Finding the thickness of a film with (100) faces that gives SnO2 (rutile) the wanted band gap

Which thickness of a film with (100) faces gives SnO2 (rutile) a band gap of 1.12 eV, within 0.02 eV? Calculations with PBE+D3(BJ) in CP2K 2026.2 settle this. We can run the calculations only at 4.8, 7.2, 9.7 and 12.1 Å.

At 4.8 Å, the first calculation yields 1.50 eV. Our first run sits at an extreme setting, and its value comes out too high. Only settings on one side remain, so we try 7.2 Å next, which gives 1.29 eV. Since the last step helps but is too small, we go on to 9.7 Å and obtain 1.21 eV. We keep going the same way and try 12.1 Å, which gives 1.11 eV. That is within the tolerance, so no further runs are needed.